The aim is to find the strain along [001] under uniaxial stress at which the mean nearest-neighbour distance of PbSe (rock salt) reaches 3.0448 Å, within 0.0005 Å. This is determined by calculations with PBEsol in Quantum ESPRESSO. Runs are restricted to the settings 0, +1.5, +3 and +4.5 %.

The initial run is made at 0 % and gives 3.0483 Å. At the limit of the range the value obtained was higher than required. The search therefore moves inward to +3 %, for which the calculation gives 3.0414 Å. The straight line through the two most recent points crosses the target at about +1.5 %. A run at +1.5 %, the nearest available setting, gives 3.0449 Å. This result lies within the tolerance, and the search ended.

In order of execution, the runs were as follows.

```
strain (%)  mean nearest-neighbour distance (Å)
0                                        3.0483
3                                        3.0414
1.5                                      3.0449
```